## Tuning the mean nearest-neighbour distance of ZrSnS4 (P-4m2) by pressure

At which pressure does the mean nearest-neighbour distance of ZrSnS4 (P-4m2) equal 2.4897 Å, within 0.0010 Å? The question is answered by PBEsol calculations in VASP 6.6.1. Runs are restricted to the settings 0, 1, 2 and 4 GPa.

At 0 GPa, the first run yields 2.5109 Å. At this stage the result was too high. It is known that pressure usually brings the atoms closer together. Accordingly, the search moved to 2 GPa, where the calculated value was 2.4999 Å. A linear estimate from the last two runs places the target near 3.9 GPa. The closest available setting is 4 GPa, which gives 2.4895 Å. As this is within the tolerance of the target value, no further runs were made. The search required three runs.